Here we have 11 crystals of space group Pna2_1 that contain nitrogen, and we want the one whose lattice parameter a is 5.3346 Å, give or take 0.0200 Å. The lattice parameter a of each candidate gets calculated with MACE-MPA-0 in MACE, one after the other. Each candidate comes with a known mean atomic mass:

```
candidate  mean atomic mass (u)
MgSnN2                     42.8
ZnSiN2                     30.4
BeSiN2                     16.3
MgSiN2                     20.1
InAlN2                     42.5
GaInN2                     53.1
MnSiN2                     27.8
ScGaN2                     35.7
ZnGeN2                     41.5
MgGeN2                     31.2
GaAlN2                     31.2
```

We can lean on earlier results here. For crystals of space group Pna2_1 that contain nitrogen, a higher mean atomic mass mostly comes with a larger lattice parameter a. The search opens with InAlN2, with a lattice parameter a of 5.7474 Å. That is too high, so a crystal with a lower mean atomic mass comes next: MnSiN2, with a mean atomic mass of 27.8 u. It gives 5.3167 Å. That matches 5.3346 Å, so the search ends here after two runs.